Task: find the strain along [001] under uniaxial stress at which the volume per atom of GaAlN2 (P4/mmm) reaches 8.845 Å³, within 0.005 Å³. Calculations with PET-OMAD-S in UPET answer this. Permitted settings for the runs are -3, -2, -1 and 0 %. Intermediate values are not available.

A first calculation at -2 % yields 8.815 Å³.

The value is too low. Since stretching a crystal usually gives it more volume, the next run uses 0 %, which gives 8.879 Å³.

A linear estimate from the last two runs puts the target at about -1.1 %. The run at -1 %, the closest setting, gives 8.846 Å³.

With this result inside the tolerance, the search ends. It took three runs.